**Finding the pressure at which NbCl4 (C2/m) attains a chosen volume per atom**

At what pressure does NbCl4 (C2/m) reach a volume per atom of 23.703 Å³, within 0.100 Å³? I addressed this with a series of PBE+D3(BJ) calculations in VASP. Calculations can be carried out only at the following settings: 0, 0.5, 1 and 2 GPa.

The initial calculation at 0 GPa resulted in 24.395 Å³. The value obtained so far was too high. Since pressure lowers the volume per atom, I chose 0.5 GPa as the next setting, which gave 23.678 Å³.

This is close enough to 23.703 Å³ to fall within the tolerance, so no further runs were needed. Between the computed settings, 23.703 Å³ would be reached exactly at approximately 0.483 GPa.